Candidates: 10 crystals that contain potassium. Target: a minimum direct gap of 1.21 eV, within 0.10 eV. Method WC, code SIESTA, one candidate per run. The structures used here come from an earlier relaxation with r2SCAN.

The mean atomic mass of each candidate is already known and is listed below.

```
candidate         structure  mean atomic mass (u)
KSnI3      cubic perovskite                107.70
KHf2AsO6               Amm2                 56.70
KHf2AlO6               Amm2                 51.91
CsKTl2O2                P-1                102.13
KYHf2O6              P4/mmm                 58.10
K3TaO8                I-42m                 35.52
KYTi2O6              P4/mmm                 31.97
KYZr2O6              P4/mmm                 40.64
KGaSiO4                P6_3                 28.70
KAuCl4               P2_1/c                 62.98
```

Earlier results for crystals that contain potassium show that those with a higher mean atomic mass mostly have a smaller minimum direct gap. This guides the choice.

Run 1 is KYZr2O6. Its minimum direct gap is 2.93 eV.

Too high. The next choice is KAuCl4, whose mean atomic mass is higher at 62.98 u. It yields 1.16 eV.

This is the crystal that was looked for, after two runs.